### Mean nearest-neighbour distance of ZrTi9Ge6 (Amm2) as a function of biaxial strain in the (010) plane

Which biaxial strain in the (010) plane brings the mean nearest-neighbour distance of ZrTi9Ge6 (Amm2) to 2.618 Å? We accept results within 0.002 Å. Each run is done with UPET 0.3.1 at the PET-OMat-S level. Runs can be done at -1.6, -0.8, 0, +0.8 and +1.6 % and nowhere else. Any answer has to come from one of these settings.

Run 1 is at +1.6 % and gives 2.627 Å. The last result is too high. The relevant physics is that stretching a crystal usually moves its atoms apart. +0.8 % lies on the side this suggests. Its result is 2.617 Å. This value is close enough to the target of 2.618 Å. The search took two runs. Interpolated between the runs, the setting for exactly 2.618 Å is about +0.880 %.